Candidates with a given minimum direct gap from crystals with the cubic perovskite structure

The target is a minimum direct gap of 3.4 eV, with a tolerance of 0.1 eV, among 15 crystals with the cubic perovskite structure. Each candidate is calculated in turn with PBE in GPAW.

Each candidate's mean nearest-neighbour distance comes from earlier calculations and is shown in the following table.

<table>
<tr><th>candidate</th><th>mean nearest-neighbour distance (Å)</th></tr>
<tr><td>GeSnO3</td><td>2.19</td></tr>
<tr><td>YAlO3</td><td>2.01</td></tr>
<tr><td>KTaO3</td><td>2.18</td></tr>
<tr><td>CaZrO3</td><td>2.23</td></tr>
<tr><td>BaZrO3</td><td>2.29</td></tr>
<tr><td>CsPbBr3</td><td>3.25</td></tr>
<tr><td>CsPbF3</td><td>2.65</td></tr>
<tr><td>ZrSnO3</td><td>2.25</td></tr>
<tr><td>LaAlO3</td><td>2.07</td></tr>
<tr><td>SrZrO3</td><td>2.25</td></tr>
<tr><td>TlCdCl3</td><td>2.84</td></tr>
<tr><td>BaTiO3</td><td>2.18</td></tr>
<tr><td>NaPbI3</td><td>3.44</td></tr>
<tr><td>TlSnF3</td><td>2.55</td></tr>
<tr><td>CsPbCl3</td><td>3.10</td></tr>
</table>

Earlier results for crystals with the cubic perovskite structure show that those with a larger mean nearest-neighbour distance mostly have a smaller minimum direct gap. This guides the choice of candidates.

A first calculation for CsPbCl3 yields a minimum direct gap of 2.1 eV. The result falls short of the target. Moving to a smaller mean nearest-neighbour distance, the next candidate is BaZrO3 (2.29 Å), which gives 3.4 eV. This crystal is the one that was looked for, found after two runs.